Searching among films with (100) faces that contain sulfur for a given ionisation energy

We search 14 films with (100) faces that contain sulfur for an ionisation energy of 6.06 eV, allowing a deviation of 0.05 eV. The calculations, one candidate at a time, use r2SCAN in GPAW. For every candidate the band gap is known from earlier calculations, and the table below summarises these values.

```
candidate       crystal structure    film  band gap (eV)
CsCSN(100)                   Pnma   7.9 Å          4.770
Zn3TeSeS(100)                Imm2   4.0 Å          2.372
Cu2GeS3(100)                 Imm2   3.7 Å          1.054
Zn2CdSeS2(100)              I-4m2   4.0 Å          2.637
BaZrS3(100)                  Pnma   7.1 Å          1.984
Pb4Te3S(100)                 C2/m  21.8 Å          1.023
Cd3TeSeS(100)                Imm2   4.4 Å          1.989
CdBiS2Br(100)                C2/m  13.3 Å          1.162
Ag3PS4(100)                Pmn2_1   7.5 Å          2.410
Pb4TeSeS2(100)               C2/m  21.1 Å          0.886
CaSO4(100)                   Cmcm   3.5 Å          5.851
ZnCd2SeS2(100)              I-4m2   8.1 Å          1.923
ZrS2(100)                  Pca2_1   6.4 Å          1.506
Cd2SeS(100)                Pmn2_1   4.2 Å          2.366
```

We can guide the search with a trend seen in earlier results for films with (100) faces that contain sulfur: where the band gap is larger, the ionisation energy is mostly higher as well.

Our first choice is Zn3TeSeS(100). Its ionisation energy is 5.46 eV.

Since we are below the target, the next candidate should have a larger band gap. We choose Zn2CdSeS2(100), whose band gap is 2.637 eV, and get 6.03 eV.

That makes this crystal the one sought, and no further candidates need to be checked.